# Search over biaxial strain in the (001) plane for a target mean nearest-neighbour distance of NiPdSi2 (P2_1/m)

At which biaxial strain in the (001) plane does the mean nearest-neighbour distance of NiPdSi2 (P2_1/m) reach 2.3566 Å, within 0.0004 Å? Calculations with PET-OMat-S in UPET 0.3.1 are used to find it. Calculations are limited to 0, +1.5, +3 and +4.5 %.

A first calculation at 0 % yields 2.3511 Å. Because stretching a crystal usually moves its atoms apart, a value that is too low calls for a move toward +1.5 %. That run gives 2.3532 Å.

The last two results, joined by a straight line, reach the target at about +3.9 %. At +4.5 %, the nearest available setting, the result is 2.3596 Å. A linear estimate from the last two runs puts the target near +3.1 %. The next run is at +3 %, the closest setting available, and gives 2.3568 Å. That meets the target of 2.3566 Å. Search complete.